We look for the strain along [0001] under uniaxial stress that brings the density of Al2Ga (CdI2 type) to 3.987 g/cm³, allowing a tolerance of 0.009 g/cm³. The calculations use PBE in VASP. Calculations are available only at -1.5, 0, +1.5 and +3 %, so the answer has to be one of these settings.

The first run, at 0 %, gives 4.004 g/cm³. With the value too high, the relevant fact is that stretching a crystal usually lowers its density. Accordingly the next run uses +1.5 %, giving 3.959 g/cm³. Neither 0 % nor +1.5 % gives a result within the tolerance, although 3.987 g/cm³ lies between their results and the two are adjacent settings. The best we can report is 0 %, with 4.004 g/cm³. A linear estimate places the target near +0.6 %.